# Screening crystals with the rock-salt structure for a specified lattice parameter a

A crystal with a lattice parameter a of 5.639 Å, within 0.070 Å, was sought among 13 crystals with the rock-salt structure. The lattice parameter a was calculated for one candidate after another with LDA in VASP. Below, each candidate is given with its mean atomic mass, which was known in advance.

```
candidate  mean atomic mass (u)
BeS                        20.5
ScS                        38.5
NiO                        37.3
HgS                       116.3
GaSb                       95.7
YTe                       108.3
LaP                        84.9
TlCl                      119.9
LaTe                      133.3
MgS                        28.2
TaC                        96.5
NaF                        21.0
CaS                        36.1
```

Among crystals with the rock-salt structure, earlier results indicate that the lattice parameter a is mostly larger where the mean atomic mass is higher. This served as a guide in the search.

The first calculation was done for NaF and gave a lattice parameter a of 4.497 Å. Too low, so the search moved to a higher mean atomic mass, choosing GaSb at 95.7 u. It gave 5.652 Å. This agrees with the target of 5.639 Å within the tolerance, and the search was concluded with this crystal. In total, two runs were made.